Which of the 9 crystals that contain sodium has a density within 0.200 g/cm³ of 6.404 g/cm³? I calculated the candidates in turn with r2SCAN, using the unnamed code.

The mean atomic mass is already known for all candidates:

| candidate | structure | mean atomic mass (u) |
|---|---|---|
| NaMoO2 | R-3m | 37.73 |
| Na4Mg4SbP3 | Cm | 33.66 |
| NaAg2 | cubic Laves | 79.58 |
| Na2Cl3 | R-3c | 30.47 |
| NaNb2O5 | Cmmm | 36.10 |
| BaNaTiBiO6 | F-43m | 51.32 |
| Na3VTe4 | P-43m | 78.79 |
| NaLi2Bi3S6 | C2/m | 71.35 |
| K2NaSbS4 | I-42m | 43.90 |

The choice of the next candidate is guided by earlier results for crystals that contain sodium, in which a higher mean atomic mass mostly coincided with a higher density. The calculation for Na4Mg4SbP3, the first candidate, gives 2.102 g/cm³. Since the result is below the target, I chose a crystal with a higher mean atomic mass, namely Na3VTe4 (78.79 u), which gave 2.443 g/cm³. That is too low, so the next candidate should have a higher mean atomic mass: NaAg2, at 79.58 u. It gave 6.390 g/cm³. This crystal is therefore the one that was sought.